## Finding the pressure that gives FeNi (P4/mmm) a set volume per atom

For FeNi (P4/mmm), the pressure that gives a volume per atom of 11.070 Å³, within 0.050 Å³, is sought with PBE calculations in Quantum ESPRESSO. Runs can be made at 0, 5, 10 and 20 GPa and at no other settings.

The search starts at 0 GPa and gets 11.363 Å³.

The value so far is too high. Since pressure lowers the volume per atom, the next run uses 5 GPa, which gives 11.071 Å³. The result lies within tolerance, and the search is complete after two runs.